## Screening crystals that contain zirconium for a target effective hole mass

This search covers 13 crystals that contain zirconium. The target effective hole mass is 1.914 mₑ, within 0.050 mₑ. Candidates are calculated one after the other with r2SCAN+rVV10 in the unnamed plane-wave code.

Earlier calculations give the band gap of each candidate. The table lists them.

| candidate | band gap (eV) |
|---|---|
| ZrSn2Pb3O9 (Pmm2) | 2.6 |
| Zr2TiPb3O9 (Amm2) | 3.0 |
| ZrHfSe6 (P-1) | 0.6 |
| ZrPdS4 (P2/m) | 0.3 |
| ZrTiPb2O6 (I4/m) | 2.4 |
| Ba4Zr5SnO15 (Cmmm) | 3.5 |
| Zr3SnPb2O9 (P-3m1) | 2.6 |
| Ca2ZrGeO6 (Amm2) | 3.8 |
| ZrSi3O8 (P3m1) | 4.9 |
| ZrGe2O6 (P-31m) | 4.2 |
| SrCaZr2O6 (Cmmm) | 3.8 |
| La2ZrPbO6 (R-3) | 2.6 |
| ZrTi2Pb3O9 (P-3m1) | 2.4 |

Earlier data on crystals that contain zirconium: band gap and effective hole mass mostly rise together. So a larger band gap points to a larger effective hole mass. This guides the selection.

1. Run 1 is for ZrPdS4. It gives 0.566 mₑ.
2. Below the target. Next candidate: Ca2ZrGeO6, with a larger band gap of 3.8 eV. Result: 1.686 mₑ.
3. A linear estimate places the target near a band gap of 4.5 eV. The next candidate is ZrGe2O6 (4.2 eV), the closest of those remaining, with a result of 1.901 mₑ.

This crystal is the one sought. The search ends.